**Search for the pressure at which NbWMoSi6 (Imm2) reaches a given mean nearest-neighbour distance**

Goal: a mean nearest-neighbour distance of 2.5990 Å for NbWMoSi6 (Imm2), within 0.0020 Å, by varying the pressure. All runs use PBE in Quantum ESPRESSO 7.5. Runs are possible only at 0, 2, 4 and 8 GPa.

The search starts at 0 GPa with a result of 2.6284 Å. It is known that pressure usually brings the atoms closer together. As the value so far is too high, 4 GPa is chosen next and yields 2.6131 Å. Drawing a straight line through the last two runs puts the target at about 7.7 GPa. The run at 8 GPa, nearest to it, gives 2.5982 Å. With this result inside the tolerance, the search for 2.5990 Å is complete.